For Ti3Mo3C2N4 (P-3m1), the shear strain between [11-20] and [1-100] is sought at which the mean nearest-neighbour distance equals 2.1425 Å within 0.0004 Å. The search uses PBEsol as implemented in the unnamed plane-wave code. The set of permitted settings is limited to 0, +1.2, +2.4 and +3.6 %, and any run must use one of these.

At +2.4 %, the starting point, the result is 2.1447 Å. Too high so far. A second run, needed to establish the direction, is made at +3.6 % and returns 2.1422 Å. This falls within tolerance, so the search is complete after two runs.